This problem asks for the pressure that brings the volume per atom of VSi2B (R3m) to 11.76 Å³, within 0.05 Å³. Each run is a PBEsol calculation in GPAW. Runs are possible at 0, 2, 4 and 8 GPa, and at no intermediate or other setting.

The search begins at 0 GPa, where the result is 12.24 Å³. The result so far is too high, and since pressure lowers the volume per atom, the setting 2 GPa is the appropriate next step. It gives 12.08 Å³. Since the last step went the right way but fell short, the next run is at 4 GPa. It yields 11.93 Å³. The straight line through the two most recent results meets the target at roughly 6.3 GPa. At 8 GPa, the nearest setting available, the result is 11.66 Å³. No available setting meets the target of 11.76 Å³. The neighbouring settings 4 GPa and 8 GPa bracket it, yet both results fall outside the tolerance. The nearest is 8 GPa, at 11.66 Å³, and linear interpolation between the two places the target at about 6.5 GPa.